Using VASP at the mBEEF level, we looked for a crystal among 8 crystals that contain gallium whose effective electron mass is 1.133 mₑ, within 0.010 mₑ, one calculation at a time. Previous calculations provide the minimum direct gap for every candidate, listed below.

```
candidate  structure  minimum direct gap (eV)
Al2GaP2N        Imm2                      1.2
GaAuSnS4         I-4                      1.3
AgGaS2         I-42d                      1.6
LiGaSnS4         I-4                      2.8
TaNbGa2O8         P2                      3.9
GaAgSnS4         I-4                      1.9
NaGaSnS4         I-4                      3.0
Al2GaSbP2       Imm2                      1.2
```

Among earlier results for crystals that contain gallium, those with a larger minimum direct gap mostly have a larger effective electron mass, which guides the choice here.

We began with Al2GaP2N, which gives 0.259 mₑ.

The value is too low, so the next candidate, TaNbGa2O8, has a larger minimum direct gap (3.9 eV). It yields 1.134 mₑ.

This crystal matches the target of 1.133 mₑ, and the search stops.